A target band gap among crystals of four elements

This record follows a search through 14 crystals of four elements for a band gap of 5.183 eV, within 0.100 eV. Each candidate is calculated in turn with r2SCAN, using the unnamed code.

The table below lists the formation energy of each candidate, taken from earlier calculations.

| candidate | structure | formation energy (eV/atom) |
|---|---|---|
| Zn2AlCuS4 | I-42m | -0.994 |
| TiMoCN | P4mm | -0.807 |
| B7Sb2As2P3 | R3m | -0.031 |
| GaCdCuS3 | Cc | -0.734 |
| Ti2TaNi6Pt3 | Pmm2 | -0.531 |
| Sc2GaB3Sb6 | P3m1 | 0.179 |
| Mg4HfSiO8 | F-43m | -3.105 |
| NaScBi2Sb2 | Pm | -0.360 |
| Ba2NbBiO6 | Amm2 | -2.601 |
| YAl2GaN4 | I4/mmm | -0.949 |
| AlGa3Sb2As2 | Cmm2 | -0.335 |
| Mg2AlAgSe4 | I-42m | -1.108 |
| BaCuIrAs2 | I-4m2 | -0.614 |
| AlB5As2P4 | P3m1 | -0.157 |

We rely on a trend seen in earlier results for crystals of four elements. Those with a higher formation energy mostly have a smaller band gap. Starting with BaCuIrAs2, we obtain 0.000 eV. Since the value falls short of the target, Ba2NbBiO6 was taken next because of its lower formation energy of -2.601 eV/atom. The result is 0.704 eV. The value lies below the target. The next candidate, Mg4HfSiO8, has a lower formation energy of -3.105 eV/atom and yields 5.184 eV. That matches the target of 5.183 eV, so this crystal is the one sought.